### Which strain along [11-20] under uniaxial stress gives the target density for HfTa4NbC6 (P3m1)

I searched for the strain along [11-20] under uniaxial stress that gave HfTa4NbC6 (P3m1) a density of 13.323 g/cm³ within 0.020 g/cm³, calculating each setting with PBEsol in VASP 6.6.1. I was limited to runs at -2.4, -1.2, 0, +1.2 and +2.4 %, so no intermediate settings were tried.

I started at 0 %, which gave 13.239 g/cm³.

The result so far was too low, and stretching a crystal usually lowers its density. That pointed to -2.4 % as the next setting, which gave 13.404 g/cm³.

A straight line through the last two runs reached the target at about -1.2 %. The nearest available setting was -1.2 %, which gave 13.321 g/cm³.

Since that was close enough to 13.323 g/cm³, no further runs were needed.

For reference, these were all the runs, in the order they were done:

| strain (%) | density (g/cm³) |
|---|---|
| 0 | 13.239 |
| -2.4 | 13.404 |
| -1.2 | 13.321 |